# Minimum direct gap of crystals of space group P3m1: selection of a candidate

The aim is to find which of 10 crystals of space group P3m1 has a minimum direct gap of 2.997 eV, within 0.090 eV. The minimum direct gap is calculated for one candidate at a time with PBEsol in the unnamed plane-wave code. Values of the formation energy from earlier calculations are available for the candidates and are summarised below.

```
candidate,formation energy (eV/atom)
KLaZnH6,-0.3005
Al3GaIn2P6,-0.3946
Zn6TeSe5,-0.6037
Al3GaIn2As6,-0.3039
Zn5CdSe2S4,-0.7301
CaZnO2,-2.0892
ScAl2Ga3N6,-1.0263
ScGa5N6,-0.7431
ScAl5N6,-1.4691
Al3GaIn2N6,-0.7380
```

The choice was guided by earlier results for crystals of space group P3m1, in which a higher formation energy mostly comes with a smaller minimum direct gap.

For the first candidate, KLaZnH6, the result is 1.498 eV.

The value is under the target. Next is ScAl2Ga3N6, whose formation energy is lower, at −1.0263 eV/atom. The result is 2.606 eV.

A straight line through the last two results puts the target at a formation energy of about −1.2824 eV/atom. Of the candidates left, ScAl5N6 comes nearest, with −1.4691 eV/atom, and it gives 3.020 eV.

With this result the search is complete: this crystal is the one required.